Share of Mg replaced by Zn and the mean nearest-neighbour distance of Mg3Si2GeP6 (P31m)

For Mg3Si2GeP6 (P31m), which share of Mg replaced by Zn gives a mean nearest-neighbour distance of 2.263 Å, within 0.001 Å? Each run is a PBEsol calculation in VASP. Runs can be made only at 0, 33.3, 66.7 and 100 %. Settings in between cannot be run.

The first run is at 33.3 %. It gives 2.279 Å.
A second run is needed to find the direction, since the value is too high. At 100 % it gives 2.263 Å.
This lies within the tolerance. The search ends.